Goal: find the biaxial strain in the (001) plane at which B2PN (P-4m2) has a band gap of 1.460 eV, within 0.005 eV. We use r2SCAN calculations in VASP 6.6.1. Values are available at -1.5, -1, -0.5 and 0 %. Other settings have no entries.

The first run, at 0 %, gives 1.497 eV.

The first run used a setting at one end of the range. Its result was too high. Only settings on one side are left. The next run uses -0.5 % and gives 1.479 eV.

By a straight line through the last two points, the target lies at about -1.03 %. Nearest setting: -1 %. Result: 1.462 eV.

The result is within the tolerance, so no further run is needed.